Using PET-OMat-S in UPET, we look for the strain along [001] under uniaxial stress that brings the density of IrWO6 (P4/mmm) to 6.944 g/cm³, with a tolerance of 0.010 g/cm³. The available settings are limited to -2.4, -1.2, 0, +1.2 and +2.4 %.

Our first try is at 0 %, which gives 7.018 g/cm³. Our current value is too high, and stretching a crystal usually lowers its density. The search therefore moves to +2.4 %, which gives 6.872 g/cm³. The last two runs, joined by a straight line, put the target at roughly +1.2 %. At +1.2 %, the closest setting to that, the result is 6.947 g/cm³. This is close enough to the target, and no further runs are needed.